# A search over crystals that contain niobium for a given density

Using PBE in GPAW, the density of 12 crystals that contain niobium is calculated one at a time until one comes to 7.178 g/cm³, within 0.300 g/cm³. Here are the candidates with their mean atomic masses, which are known in advance:

| candidate | mean atomic mass (u) |
|---|---|
| Ta2NbC3 (C2/m) | 81.81 |
| Nb2GaCoS2 (Pm) | 63.10 |
| TaNbC2 (Pmm2) | 74.47 |
| NbCu (P4/mmm) | 78.23 |
| Ti3Nb3Al2C4 (P-3m1) | 43.69 |
| Nb4CoP (P4/mcc) | 76.92 |
| TiTaNb2O8 (Pm) | 45.22 |
| Nb2AsP (Pc) | 72.93 |
| Ta3NbC4 (Cmmm) | 85.47 |
| NbO2 (rutile) | 41.63 |
| Ta3NbAs3P (C2) | 111.44 |
| ZrNb2C (P6_3/mmc) | 72.26 |

For crystals that contain niobium, earlier results suggest that the mean atomic mass and the density mostly rise together: a higher mean atomic mass tends to mean a higher density. I chose the candidates with this in mind.

I started with Ta2NbC3, which gave 12.109 g/cm³. Too high, so the search moved to a lower mean atomic mass. The next candidate, NbO2 with 41.63 u, gave 5.810 g/cm³. Drawing a straight line through the last two results, the target should lie near a mean atomic mass of 50.36 u. The closest remaining candidate is TiTaNb2O8 (45.22 u), which gave 6.412 g/cm³. The value is too low, so the next choice was Nb2GaCoS2, whose mean atomic mass is higher at 63.10 u. It came out at 6.773 g/cm³. Too low, so the search moved to a higher mean atomic mass. The next candidate, ZrNb2C with 72.26 u, gave 7.312 g/cm³. That matches the target of 7.178 g/cm³ within the tolerance, so this is the crystal I was looking for. It took five runs to find it.